Using LAMMPS with EAM, we looked for the strain along [111] under uniaxial stress at which AlCo (CsCl type) attains a maximum zone-centre phonon frequency without LO shift of 379.4 cm⁻¹, accepting results within 0.5 cm⁻¹. Runs are available at 0, +1.5, +3 and +4.5 % and at no other settings.

Our first calculation was done at 0 %. It yields 372.8 cm⁻¹. Because the first run was already at a limit of the range and came out too low, the remaining choices all fall on one side. +1.5 % was next in line and produced 376.3 cm⁻¹.

The linear estimate based on the last two runs is about +2.8 %. Running at +3 %, the nearest setting on offer, gives 379.4 cm⁻¹. This meets the target of 379.4 cm⁻¹ within the tolerance, which concludes the search.